The task is to find which of 11 crystals that contain gold has a density of 16.550 g/cm³, within 0.400 g/cm³. We shall calculate the density with PET-OMAD-S in UPET, taking one candidate after another. We can make use of the mean atomic mass, which is known for every candidate and given in this table.

| candidate | mean atomic mass (u) |
|---|---|
| Sr3Ca3Zn2Au2 (Amm2) | 90.78 |
| InAu3 (Pmmn) | 176.43 |
| YAu2Sn (Heusler) | 150.39 |
| Zn3Cu5Au4 (P321) | 108.48 |
| Al4AuPd (R-3m) | 68.55 |
| AgAuHg2Te2I2 (Pmc2_1) | 151.88 |
| AuPt7 (Fm-3m) | 195.32 |
| In2AuP3 (P3m1) | 86.59 |
| V3Au (Pm-3n) | 87.45 |
| AuRh (P4/mmm) | 149.94 |
| Cu4Au (R-3m) | 90.23 |

We can use earlier results for crystals that contain gold here: those with a higher mean atomic mass mostly have a higher density, so this guides the choice. The first candidate is AuPt7. Its density comes out as 21.306 g/cm³. Too high. Following the rule of thumb, we move to a lower mean atomic mass and try YAu2Sn (150.39 u), which gives 12.030 g/cm³. Using a linear estimate from the last two results, the target should lie at a mean atomic mass of about 172.28 u. The nearest candidate left is InAu3, at 176.43 u, which gives 16.414 g/cm³. That is within the tolerance. InAu3 has the required value, 16.414 g/cm³, found in three runs.